At which pressure does the mean nearest-neighbour distance of HfWN2 (P-6m2) come to 2.168 Å, within 0.001 Å? Calculations with r2SCAN in the unnamed plane-wave code answer the question. For this question, the data set offers runs at 0, 2, 4 and 8 GPa and nowhere else.

We start at 4 GPa and obtain 2.176 Å.

The current value is too high, and pressure usually brings the atoms closer together. The search therefore continues with 8 GPa, where it finds 2.168 Å. At 8 GPa, with 2.168 Å, the search reaches its target of 2.168 Å. It takes two runs.